Which of 12 crystals that contain molybdenum has a formation energy of -0.5623 eV/atom, within 0.0300 eV/atom? This is found by calculations with PET-OMAD-S in UPET 0.3.1, one candidate at a time.

The candidates are listed below, with their known mean atomic mass.

```
candidate          mean atomic mass (u)
Nb2MoN3 (P-3m1)                    54.0
Ta6Mo (C2/m)                      168.8
Mo6SnAs (Pm-3)                     96.2
W5Mo2C7 (Cm)                       85.4
AlRu2Mo (Heusler)                  81.3
TiMoC2 (P4/mmm)                    42.0
CuPtMo6 (Pm-3)                    104.3
TiMoSi2 (P-6m2)                    50.0
Ta2MoSi6 (C222)                    69.6
VMoN2 (P4/mmm)                     43.7
WMo2C3 (P-6m2)                     68.6
NbMo (CsCl type)                   94.4
```

For crystals that contain molybdenum, earlier results indicate that mean atomic mass and formation energy mostly rise together. The candidates are chosen with this in mind.

For VMoN2, taken first, a formation energy of -0.6859 eV/atom is found.

This is too low. So a crystal with a higher mean atomic mass is taken next: Nb2MoN3, with 54.0 u. It gives -0.8569 eV/atom.

Against the rule of thumb, Nb2MoN3 led away from the target. Clearly, the mean atomic mass does not decide everything. Further candidates are tried. Since the value falls short of the target, the search turns to a crystal with a higher mean atomic mass, namely NbMo (94.4 u). The result is -0.1085 eV/atom.

The last two results are joined by a straight line. It meets the target near a mean atomic mass of 69.9 u. So Ta2MoSi6 is taken, at 69.6 u, and gives -0.5617 eV/atom.

With this crystal, the search is complete after four runs.